Among 10 crystals that contain aluminium, we look for a longitudinal speed of sound of 6.84 km/s, allowing 0.10 km/s. Candidates are calculated one after another with EAM in LAMMPS 22 Jul 2025. The mean atomic mass is already known for each candidate and is listed below.

| candidate | structure | mean atomic mass (u) |
|---|---|---|
| AlMo2 | fluorite | 72.96 |
| Al12Cu3Pt | Im-3m | 44.34 |
| Al2Cu | I4/mcm | 39.17 |
| Al12Ag3Au | Im-3m | 52.77 |
| AlCoAg2 | R-3m | 75.41 |
| Al2Cu | I4/mmm | 39.17 |
| AlCu3Pt | R3m | 82.54 |
| Al3Pb | Cu3Au type | 72.04 |
| AlPtMo6 | P-4m2 | 99.72 |
| AlCuPt2 | P3m1 | 120.17 |

Earlier results for crystals that contain aluminium show that those with a higher mean atomic mass mostly have a lower longitudinal speed of sound, which guides our choice among them.

The first candidate is AlCoAg2, with a longitudinal speed of sound of 4.89 km/s. The value is too low, and Al2Cu (I4/mcm), having a lower mean atomic mass of 39.17 u, is therefore examined. It gives 6.86 km/s. This crystal fits the search, and no further candidates need to be checked.